### Search over strain along [010] under uniaxial stress for the density of PdPtSi2 (Pmn2_1)

At which strain along [010] under uniaxial stress does the density of PdPtSi2 (Pmn2_1) reach 9.938 g/cm³, within 0.009 g/cm³? Calculations with PET-MAD-S 1.6 in UPET 0.3.1 answer this. The data set covers -3, -1.5, 0, +1.5 and +3 % and no other settings.

Run 1 is at 0 %. The result is 9.958 g/cm³. The value so far is too high. Since stretching a crystal usually lowers its density, the next run uses +1.5 %. It gives 9.914 g/cm³. No available setting works. 0 % gives a result on one side of 9.938 g/cm³ and +1.5 % on the other. They are neighbours. Both miss the tolerance. The nearest result is 9.958 g/cm³, from 0 %. Interpolating between the two gives about +0.7 %.